Wanted is the share of As replaced by P at which the density of ZnAlAsS (R3m) comes to 3.774 g/cm³, give or take 0.030 g/cm³. The answer comes from calculations with PET-OMat-S in UPET. The available settings are limited to 0, 33.3, 66.7 and 100 %.

A first calculation at 33.3 % yields 3.574 g/cm³. The result lies below the target. The direction is not yet known from a single run. A second run at 66.7 % gives 3.365 g/cm³. Joined by a straight line, the last two runs reach the target at about 1 %. So the next run is at 0 %, the nearest setting available. It gives 3.770 g/cm³. This lies within the tolerance. The search ends after three runs.